Which of the crystals of space group Cm that contain oxygen has the wanted band gap

Question: which of 10 crystals of space group Cm that contain oxygen has a band gap of 5.039 eV, within 0.200 eV? We calculate the band gap with HSE06 in the unnamed code, one candidate at a time. Structure relaxation was done separately, with LDA. For each candidate we already have the mean atomic mass:

<table>
<tr><th>candidate</th><th>mean atomic mass (u)</th></tr>
<tr><td>TiNb2VO8</td><td>34.4</td></tr>
<tr><td>La3LuO6</td><td>68.8</td></tr>
<tr><td>ScAlIn2O6</td><td>39.8</td></tr>
<tr><td>TiTa2VO8</td><td>49.1</td></tr>
<tr><td>ScAlGa2O6</td><td>30.7</td></tr>
<tr><td>La3YO6</td><td>60.2</td></tr>
<tr><td>ScAlGaInO6</td><td>35.2</td></tr>
<tr><td>La2YScO6</td><td>50.8</td></tr>
<tr><td>TiTaNbVO8</td><td>41.7</td></tr>
<tr><td>La3ScO6</td><td>55.8</td></tr>
</table>

Earlier results for crystals of space group Cm that contain oxygen show that those with a higher mean atomic mass mostly have a larger band gap. That guides the choice here.

TiTaNbVO8 first. Its band gap is 0.000 eV. The value falls short. A higher mean atomic mass should help, so La3LuO6, at 68.8 u. It gives 5.418 eV. Since that is too high, we pick a crystal with a lower mean atomic mass, namely La3ScO6 at 55.8 u. It gives 5.109 eV. That fits, so the search stops with this crystal after three runs.